## Determination of the biaxial strain in the (001) plane that sets the volume per atom of BPO4 (I-4)

The aim is to find the biaxial strain in the (001) plane at which BPO4 (I-4) has a volume per atom of 9.965 Å³, within 0.020 Å³. The volume per atom is calculated with PBEsol in SIESTA. The settings at which a run can be performed are -1.6, -0.8, 0, +0.8 and +1.6 %, and no intermediate values are available.

At 0 %, the first calculation yields 10.191 Å³.

-1.6 % is chosen next because the value so far is too high and stretching a crystal usually gives it more volume. It gives 9.973 Å³.

That lies within the tolerance, so no further run is needed. Total: two runs.